## Selection of crystals that contain strontium by density

Among 14 crystals that contain strontium, one is sought whose density equals 6.95 g/cm³, to within 0.20 g/cm³. Candidates are calculated one after another with MACE-MPA-0, using MACE.

The table below gives the mean atomic mass, known in advance, for every candidate.

```
candidate,structure,mean atomic mass (u)
Sr2WO5,Pnma,54.88
SrHf3O6,R32,71.91
Sr2H3NO6,P-62m,24.02
BaSrSb2O6,Cm,56.45
SrPt2,cubic Laves,159.26
SrTi2PbO6,Imm2,48.65
SrPd4Pt,Cmmm,118.06
SrHfCO,P3m1,73.53
Ba2SrZr3O9,P4/mmm,52.00
SrHfSnPbO6,P4/mmm,68.80
BaSrSb4O12,P2/m,50.22
SrCaMn2O6,P4/mmm,33.36
Sr2Ag2PbAs,P-6m2,112.18
Sr2NbRuO6,P4/mcc,46.52
```

In crystals that contain strontium, a higher mean atomic mass has usually been associated with a higher density. This observation, limited to crystals that contain strontium, guides the order in which candidates are examined.

For Ba2SrZr3O9, the first candidate, the density is found to be 5.68 g/cm³. Since the value falls short of the target, the search turns to a crystal with a higher mean atomic mass, namely SrHf3O6 (71.91 u). The result is 9.21 g/cm³. Joining the last two results by a straight line indicates a mean atomic mass of roughly 59.16 u for the target. The nearest remaining candidate is BaSrSb2O6 (56.45 u), which gives 6.08 g/cm³. The value lies below the target. The next candidate is therefore SrHfSnPbO6, with a higher mean atomic mass of 68.80 u, and its calculation yields 8.12 g/cm³. Taken together with the guiding rule, the results place the mean atomic mass of the desired crystal between 56.45 u and 68.80 u, in keeping with the target of 6.95 g/cm³. No candidate yet to be examined has a mean atomic mass in this range, and the search therefore concluded without a result. Of the crystals computed, BaSrSb2O6 came closest, with 6.08 g/cm³.